# The thickness of a film with (11-20) faces at which YSi2 (P6/mmm) attains a given surface energy

Calculations with PET-MAD-S 1.6 in UPET 0.3.1 serve to find the thickness of a film with (11-20) faces at which the surface energy of YSi2 (P6/mmm) equals 0.705 J/m² within 0.003 J/m². No settings other than 4.1, 6.1, 8.1 and 10.2 Å were accessible to the calculations.

At 8.1 Å, the first run yields 0.712 J/m². The value is too high, but one run cannot show the direction. A second run at 10.2 Å gives 0.704 J/m². The search thus ends after two runs, the target of 0.705 J/m² being met within the tolerance.